Among 11 crystals of space group R-3c that contain oxygen, which one has a band gap of 5.49 eV, to within 0.20 eV? Each candidate is calculated in turn with HSEsol, using VASP. The crystal structures had been relaxed with PBE before these calculations were carried out.

Each candidate is listed below together with its mean atomic mass, which is known in advance.

| candidate | mean atomic mass (u) |
|---|---|
| Al2O3 | 20.4 |
| Rb3CuO2 | 58.7 |
| Ag3BO3 | 54.6 |
| NdAlO3 | 43.8 |
| MnCO3 | 23.0 |
| LaAlO3 | 42.8 |
| In2O3 | 55.5 |
| CdCO3 | 34.5 |
| AlInO3 | 38.0 |
| CoCO3 | 23.8 |
| YAlO3 | 32.8 |

Earlier results for crystals of space group R-3c that contain oxygen show that those with a higher mean atomic mass mostly have a smaller band gap, and we use this to guide the choice.

The first candidate is NdAlO3, whose band gap comes out at 5.00 eV. The value lies below the target, and the next choice is therefore AlInO3, with a lower mean atomic mass of 38.0 u. Its result is 3.48 eV. The result for AlInO3 moved away from the target, against the rule of thumb, so the mean atomic mass is not all that matters. The search continues. Since the value is too low, we try MnCO3, whose mean atomic mass is lower at 23.0 u. The result is 5.36 eV. This is the crystal we were looking for, so the search stops here.